**Target mean nearest-neighbour distance within a set of crystals of space group P6_3/mmc**

We look for a crystal among 13 crystals of space group P6_3/mmc with a mean nearest-neighbour distance of 2.72 Å, to within 0.05 Å. Each run covers one candidate, with PBEsol in SIESTA. The mean atomic mass of each candidate is already known:

| candidate | mean atomic mass (u) |
|---|---|
| NiMoP2 | 54 |
| Pd | 106 |
| TaSnS2 | 91 |
| LuGaO3 | 59 |
| GaInO3 | 47 |
| Nb2PC | 57 |
| Ni2Sn | 79 |
| InNiAg | 94 |
| Rb3As | 83 |
| ScAuO2 | 68 |
| Sn2SN2 | 59 |
| Ti2GaC | 44 |
| MgSn3 | 95 |

Earlier results show that for crystals of space group P6_3/mmc the mean atomic mass and the mean nearest-neighbour distance mostly rise together: a higher mean atomic mass, a larger mean nearest-neighbour distance. The choice follows this rule.

1. We start with Nb2PC. Its mean nearest-neighbour distance comes out as 2.30 Å.
2. Below target. The next candidate, Ni2Sn, has a higher mean atomic mass of 79 u and gives 2.50 Å.
3. A straight line through the last two results meets the target at a mean atomic mass of about 103 u, so we calculate Pd, the nearest remaining at 106 u, and get 2.74 Å.

This is the crystal that was looked for, and the search ends.